A crystal with a chosen formation energy among crystals of space group Pmm2

This entry searches 11 crystals of space group Pmm2 for a formation energy of -2.4814 eV/atom within 0.1000 eV/atom, calculating one candidate at a time by LDA in VASP.

From earlier calculations, the candidates have the volumes per atom shown here.

| candidate | volume per atom (Å³) |
|---|---|
| Mg3ZnPt3Sn | 16.17 |
| Si3GeSn4 | 26.92 |
| BeCdSeS | 19.89 |
| TiAgIrMo | 14.85 |
| ZrRuPb2O6 | 12.97 |
| GaGe2Sn | 20.06 |
| Ni3Ag3Sn2 | 14.79 |
| AlGaIn2Sb2As2 | 27.77 |
| HfTiPb2O6 | 12.96 |
| Hf3SnO8 | 10.73 |
| Zr2SnPbO6 | 13.97 |

The choice is guided by a trend seen earlier for crystals of space group Pmm2. Where the volume per atom is larger, the formation energy is mostly higher as well. A first calculation, for Mg3ZnPt3Sn, gives a formation energy of -0.4455 eV/atom. Too high. I therefore pick HfTiPb2O6, whose volume per atom is smaller at 12.96 Å³, and obtain -2.7952 eV/atom. The linear estimate through the last two points is a volume per atom of 13.39 Å³. The nearest candidate still open is ZrRuPb2O6, with 12.97 Å³. The result is -2.0306 eV/atom. The search ends without a match. From the results so far and the rule that guided the search, the wanted crystal should have a volume per atom between 12.96 Å³ and 12.97 Å³, but none of the untried candidates falls in that range. The closest result was that of HfTiPb2O6, at -2.7952 eV/atom.